The question addressed here was at which share of K replaced by Rb the mean nearest-neighbour distance of K3Cr2AgO8 (P-3m1) would equal 1.9293 Å to within 0.0020 Å. It was answered with vdW-DF-cx calculations in SIESTA. The grid of settings comprised 0, 33.3, 66.7 and 100 % only.

A first calculation was made at 100 % and gave 1.9698 Å. The starting run was made at the end of the available range, and its value was too high. Only settings on one side were left, and 33.3 % was tried next. It gave 1.9443 Å.

The change was in the right direction but insufficient. Continuing to 0 % gave 1.9306 Å. The result met the target of 1.9293 Å within the tolerance, so no further runs were made.